The aim is to find the biaxial strain in the (0001) plane at which the band gap of ScAu2BiO4 (P-3m1) reaches 0.99 eV, within 0.01 eV. Calculations with WC in FLEUR are used to answer this. Before these calculations, all structures were relaxed with r2SCAN. Only the settings -1.5, -0.75, 0, +0.75 and +1.5 % were available for the runs.

A first calculation at -0.75 % returns 1.12 eV. To learn which way the value moves, a second run is made at +0.75 %, since the result so far is too high. This run gives 1.03 eV.

A linear estimate from the last two results places the target near +1.42 %, so the next run is at +1.5 %, the closest available setting. It yields 0.99 eV. The result lies within the tolerance, and the search is complete after three runs.